Which of 11 crystals of space group Cm has a band gap of 3.8 eV, within 0.1 eV? We calculate the band gap of one candidate at a time with HSE06 in the unnamed code. Before these calculations, PBEsol relaxes the crystal structures. For each candidate, the table lists the mean atomic mass, which is known beforehand.

| candidate | mean atomic mass (u) |
|---|---|
| ZnCd3HgTe5 | 124.1 |
| AlGa4SbAs4 | 72.7 |
| Na2Ag2Sb4Se7S | 83.4 |
| CrNi10W | 68.6 |
| B3SbAsP | 43.3 |
| Ga3SbAsP | 72.8 |
| Cs4P2S5 | 68.5 |
| Ca5CdO6 | 34.1 |
| AlGaO3 | 28.9 |
| Al3SbAsP | 51.4 |
| AlBSbAs | 58.6 |

Earlier data on crystals of space group Cm suggest that the mean atomic mass and the band gap move apart: a higher mean atomic mass mostly comes with a smaller band gap. The choice of candidates follows this. The first candidate is CrNi10W, and its band gap comes out at 0.0 eV. To raise the value, we try AlGaO3, with a mean atomic mass of 28.9 u, which is lower. It returns 5.0 eV. The last two results, joined by a straight line, suggest a mean atomic mass of about 38.4 u. Among those left, Ca5CdO6 (34.1 u) fits best. Its result is 3.8 eV. That matches the target of 3.8 eV, and the search ends after three runs.